Task: find the biaxial strain in the (0001) plane at which BAs (wurtzite) has a density of 5.57 g/cm³ (tolerance 0.02 g/cm³). Method: GFN1-xTB, in tblite 0.8.0. Given: calculations can be carried out at -2.4, -1.2, 0, +1.2 and +2.4 % and at no intermediate or further setting.

Starting at 0 %: 5.45 g/cm³. The value is too low. Given that stretching a crystal usually lowers its density, the appropriate next setting is -2.4 %. The run with -2.4 % gives 5.69 g/cm³. The last two runs, joined by a straight line, put the target near -1.2 %. Run at -1.2 %, the closest available: 5.57 g/cm³. The result lies within the tolerance around the target 5.57 g/cm³. The search stops after three runs.